### Adjusting biaxial strain in the (110) plane to reach a target volume per atom for Ba2TiSnO6 (P4/mmm)

Question: at which biaxial strain in the (110) plane does the volume per atom of Ba2TiSnO6 (P4/mmm) reach 13.65 Å³, within 0.04 Å³? Answered with PBEsol calculations in VASP. The available settings are -2, -1, 0, +1 and +2 %, and no runs can be made at other values.

Starting at -1 %, the result is 13.10 Å³.

Current value: too low. It is known that stretching a crystal usually gives it more volume. This points to 0 % as the next setting, and it gives 13.27 Å³.

On a straight line through the last two runs, the target falls at about +2.2 %. The run at +2 %, closest to that, gives 13.64 Å³.

This is within the tolerance, so the search ends.